The search is for one of 8 films with (11-20) faces with an electron affinity of 2.962 eV, give or take 0.070 eV. Each candidate is calculated in turn with AM05 in Quantum ESPRESSO. The structures themselves were not relaxed in these calculations. That step had been done earlier with PBE.

The table below collects the band gap of each candidate, taken from earlier calculations.

```
candidate         crystal structure             film  band gap (eV)
BeTe(11-20)                wurtzite           16.0 Å          2.155
InN(11-20)                 wurtzite            9.0 Å          0.386
CdHg2S3(11-20)                 P3m1            8.5 Å          0.950
GaInSb2(11-20)                  R3m           11.4 Å          0.449
Li2NbBiO6(11-20)                R-3           10.5 Å          0.799
Si5Ge(11-20)                   P3m1  7.8 Å, H-capped          1.171
NaBiTe2(11-20)                 R-3m            4.5 Å          1.570
GaBPN(11-20)                    R3m            9.6 Å          0.865
```

Previous results give us a rule of thumb for films with (11-20) faces. When their band gap is larger, their electron affinity is mostly smaller, and this guides the choice.

We start with Si5Ge(11-20), which comes out at 3.447 eV. That is too high, so the next pick has a larger band gap: NaBiTe2(11-20), at 1.570 eV. It gives 3.224 eV. A straight line through the last two results puts the target at a band gap of about 2.039 eV. Of the crystals left, BeTe(11-20) comes closest, at 2.155 eV, and it gives 3.006 eV. With this result, the search is over: this is the crystal we wanted, found after three runs.